Searching among crystals that contain indium for a set value of elastic constant C11

We look for a crystal among 9 crystals that contain indium whose elastic constant C11 is 244 GPa, to within 8 GPa. Each candidate is calculated in turn, using SevenNet-l3i5+D3(BJ) in SevenNet. The mean nearest-neighbour distance of each candidate is known from earlier calculations. The values are listed below.

```
candidate           mean nearest-neighbour distance (Å)
Ga2InP3 (P6_3mc)                                 2.3949
In2SeS (R3m)                                     2.5955
AlInP2 (I-42d)                                   2.4137
AlIn3Sb2P2 (R3m)                                 2.6117
In4Se3S (P3m1)                                   2.6254
AlIn3O6 (R3)                                     2.0024
Ga2InSb3 (P6_3mc)                                2.6794
GaIn3Te2Se2 (P3m1)                               2.7016
ScInCdO4 (R3m)                                   2.1225
```

The choice of candidates follows a trend seen in earlier results for crystals that contain indium. In these, a larger mean nearest-neighbour distance usually comes with a lower elastic constant C11.

We start with Ga2InP3. The calculation gives 112 GPa.

The value is below the target. The next candidate needs a smaller mean nearest-neighbour distance. AlIn3O6 has 2.0024 Å and gives 306 GPa.

The target is estimated at a mean nearest-neighbour distance of about 2.1278 Å by a straight line through the last two points, and ScInCdO4, with 2.1225 Å, is the closest remaining choice. It gives 198 GPa.

The search does not find the wanted crystal. Its mean nearest-neighbour distance is expected between 2.0024 Å and 2.1225 Å, according to the results and the guiding rule. No untried candidate has a mean nearest-neighbour distance in that interval. The best result so far belongs to ScInCdO4, with 198 GPa. This conclusion rests on three runs in total.